Goal: find the share of Cu replaced by Ag at which Cu2GeS3 (Imm2) has a lattice parameter b of 11.45 Å (±0.03 Å). All runs used r2SCAN in VASP. Runs are only available at 0, 25, 50, 75 and 100 %.

I started at 0 % and got 11.10 Å.

The value from the first run, at the edge of the available settings, is too low. That leaves one direction only, and 50 % gives 11.45 Å. That meets the target of 11.45 Å within the tolerance, so no further runs are needed.